Among 9 films with (110) faces, the search looks for one with an ionisation energy of 6.483 eV (within 0.080 eV). Each candidate is calculated separately with PBEsol in the unnamed plane-wave code. Earlier calculations give the mean nearest-neighbour distance for every candidate, as shown in the following table.

| candidate | crystal structure | film | mean nearest-neighbour distance (Å) |
|---|---|---|---|
| GaAlSb2(110) | I-42d | 8.7 Å | 2.64 |
| MgSe(110) | rock salt | 5.8 Å | 2.67 |
| LaNbO4(110) | C2/c | 9.8 Å | 1.96 |
| Pb2SeS(110) | P4mm | 18.4 Å | 2.82 |
| GaInP2(110) | Pmn2_1 | 10.7 Å | 2.41 |
| SrF2(110) | – | 8 Å, Sr at the surface | 2.41 |
| SiO2(110) | C222_1 | 13.0 Å | 1.59 |
| CdSiBi2(110) | I-42d | 4.6 Å | 2.65 |
| YTaO4(110) | C2/c | 14.2 Å | 1.96 |

Within films with (110) faces, previous results show an opposite trend between the two properties: as the mean nearest-neighbour distance increases, the ionisation energy mostly decreases. The next candidate is chosen with this in mind. The search begins with Pb2SeS(110), which gives 4.418 eV. That is below the target. The next candidate therefore has a smaller mean nearest-neighbour distance: LaNbO4(110), at 1.96 Å, which gives 4.965 eV. The last result is too low, so a crystal with a smaller mean nearest-neighbour distance is next: SiO2(110), whose mean nearest-neighbour distance is 1.59 Å. It gives 6.490 eV. This crystal fits the search, and no further candidates are needed.